To find which of 8 crystals of space group Imm2 reaches a band gap of 1.85 eV (within 0.08 eV), I calculated candidates one after the other using SCAN in VASP. Before these calculations, I relaxed the structures with LDA. For guidance I had the mean atomic mass of all candidates already, as in this table.

```
candidate,mean atomic mass (u)
SiSn,73.40
Zn3Pb2Te4Se,119.99
SiC,20.05
YInAg2Au2,135.57
AlGa2P3,43.23
Ga2S3,47.13
MgSc2ZnAl2O8,25.83
SiGe,50.36
```

To choose, I relied on what earlier results show for crystals of space group Imm2: where the mean atomic mass is higher, the band gap is mostly smaller. The first candidate was SiSn, and its band gap came out as 0.00 eV. To bring the value up, I chose MgSc2ZnAl2O8, with a lower mean atomic mass of 25.83 u, and it gave 4.57 eV. Drawing a straight line through the last two points suggests a mean atomic mass of roughly 54.14 u. The closest remaining candidate is SiGe, at 50.36 u, which gave 0.64 eV. The last two results, joined by a straight line, point to a mean atomic mass of about 42.81 u. Among those left, AlGa2P3 is closest with 43.23 u. Its result was 1.84 eV. That puts it within the tolerance, so I stopped the search with this crystal.